## Which pressure gives Ga2TeS (P4/mmm) the change in volume per atom we want

Take Ga2TeS (P4/mmm). Which pressure gives it a change in volume per atom of -5.17 %, to within 0.20 %? We'll find out by running r2SCAN in VASP 6.6.1. We can't pick any setting we like. We can run at 1, 2, 3 and 4 GPa, and only there.

We start at 2 GPa. That gives -2.89 %.
The value is too high. To see which way it moves, we need a second run. At 3 GPa it's -4.13 %.
A linear estimate from the last two runs says about 3.8 GPa. Closest available is 4 GPa. It gives -5.30 %.
That is within the tolerance. We stop here.